To find the strain along [100] under uniaxial stress at which the uniaxial stress of Si5GeN8 (Pm) comes to −5.68 GPa (within 0.60 GPa), I did a series of PET-OMat-S calculations with UPET 0.3.1. Keep in mind that the calculations can only be done at -2, -1, +1 and +2 %.

The run at +2 % came first, with 5.57 GPa. With the current value too high, and given that more stretching needs more tensile stress, the sensible next step was +1 %. It produced 2.75 GPa. A straight line through the last two runs reaches the target at about −2.0 %. The nearest setting available is −2 %, which gave −5.55 GPa. With that, the target of −5.68 GPa is met within the tolerance, and the search is done.

The table that follows lists the same runs again, in the order in which they were made.

```
strain (%)	uniaxial stress (GPa)
2	5.57
1	2.75
-2	-5.55
```